Which share of Zn replaced by Be brings the Young's modulus of ZnS (zinc blende) to 116.02 GPa? We accept anything within 3.00 GPa. To find out, we run PET-OMAD-S in UPET. The catch is that runs exist for 0, 25, 50, 75 and 100 % and for nothing in between.

The search begins at 75 %, which gives 131.56 GPa. The value is above the target. We do not yet know the direction, so the next run is at 25 %. That gives 102.74 GPa. From a straight line through the last two runs, the target sits at roughly 48 %. Running at 50 %, the closest option, gives 116.52 GPa. This meets the target 116.02 GPa within the tolerance. No more runs are needed.